# The volume per atom of crystals with the rock-salt structure and a search for a target value

We have 14 crystals with the rock-salt structure to choose from. We want one with a volume per atom of 7.8 Å³, give or take 0.8 Å³. Each candidate is calculated in turn with revTPSS in VASP 6.6.1. The mean atomic mass is already known for every candidate. Here it is:

| candidate | mean atomic mass (u) |
|---|---|
| RbBr | 82.69 |
| AlN | 20.49 |
| SnP | 74.84 |
| CuSe | 71.26 |
| GdBi | 183.12 |
| YAs | 81.91 |
| YSb | 105.33 |
| MgS | 28.18 |
| CdSe | 95.69 |
| NaI | 74.95 |
| GeSe | 75.80 |
| YO | 52.45 |
| RbF | 52.23 |
| SbTe | 124.68 |

Earlier results give us a rule of thumb for crystals with the rock-salt structure. When the mean atomic mass is higher, the volume per atom is mostly larger too. This guides which candidate we try.

First up is CdSe, with a volume per atom of 22.9 Å³. We are above the target. So we look for a lower mean atomic mass. MgS, at 28.18 u, gives 17.7 Å³. The result is too high. We move to a lower mean atomic mass and take AlN (20.49 u). It gives 8.3 Å³. That is close enough to 7.8 Å³. This crystal is the one we wanted.